Picking a crystal with a set formation energy from crystals that contain molybdenum

To find a crystal among 12 crystals that contain molybdenum with a formation energy of -0.1893 eV/atom (within 0.0200 eV/atom), I calculated candidates one at a time using MACE-MPA-0+D3(BJ) in MACE. For each candidate, the volume per atom is available from earlier calculations:

```
candidate     structure  volume per atom (Å³)
MoSeS               R3m                18.648
MoTeSe            P-3m1                22.471
WMoS4             P-6m2                17.870
WMoSe4            P-6m2                20.480
MoSeS                Cm                18.872
WMoS4              Pmmn                17.971
W3MoTe2Se2S4         Pm                20.037
Mo4SeS7            P3m1                18.031
Mo3SeS5              Cm                17.984
WMo3S8             Pmm2                17.863
WMoTe4            P-6m2                24.531
W3MoTe4Se4           Cm                22.591
```

Going by earlier results for crystals that contain molybdenum, those with a larger volume per atom mostly have a higher formation energy. This guides which one to try.

A first run on MoSeS (Cm) yields -0.8436 eV/atom. To bring the value up, WMoTe4 is next, as its volume per atom is larger (24.531 Å³). The result is -0.1804 eV/atom. With that, the search is over, since this crystal meets the target within tolerance.